**Looking for the right minimum direct gap among crystals that contain sulfur**

Calculations with LDA (VWN) in FLEUR are made one candidate at a time, to find which of 10 crystals that contain sulfur has a minimum direct gap of 2.069 eV, within 0.050 eV. The structures themselves come from an earlier relaxation with r2SCAN.

Each candidate comes with a known mean atomic mass, shown in the following table.

| candidate | mean atomic mass (u) |
|---|---|
| Be3HgSe2S2 (Pmm2) | 56.21 |
| InS (Pnnm) | 73.44 |
| RbInS2 (I4/mcm) | 66.10 |
| NaS (P6_3/mmc) | 27.52 |
| Li2S (antifluorite) | 15.31 |
| Na3TaS4 (I-43m) | 47.27 |
| Cd2SeS (P-4m2) | 83.96 |
| NaBiS2 (I4_1/amd) | 74.02 |
| Zn5TeSeS3 (Imm2) | 62.97 |
| CuAg2PS4 (I-4) | 54.81 |

For crystals that contain sulfur, earlier calculations suggest that the minimum direct gap is mostly smaller when the mean atomic mass is higher. The choice of candidates follows that trend.

1. The search starts with Zn5TeSeS3, which gives 0.956 eV.
2. Since the value is below the target, Na3TaS4 follows, its mean atomic mass of 47.27 u being lower. It returns 2.068 eV.

That matches the target of 2.069 eV, so this crystal is the one sought.